## Finding the pressure at which HfTi5Si6 (Pmmm) attains a chosen mean nearest-neighbour distance

I sought the pressure at which the mean nearest-neighbour distance of HfTi5Si6 (Pmmm) reaches 2.601 Å within 0.003 Å, using r2SCAN calculations in VASP 6.6.1. Calculations can be carried out only at the following settings: 0, 5, 10 and 20 GPa.

I started the search at 0 GPa, which gave 2.635 Å.

Given that pressure usually brings the atoms closer together, and that the value so far was too high, the appropriate next setting was 10 GPa. At this setting I found 2.602 Å. This is close enough to 2.601 Å to fall within the tolerance, so no further runs were needed.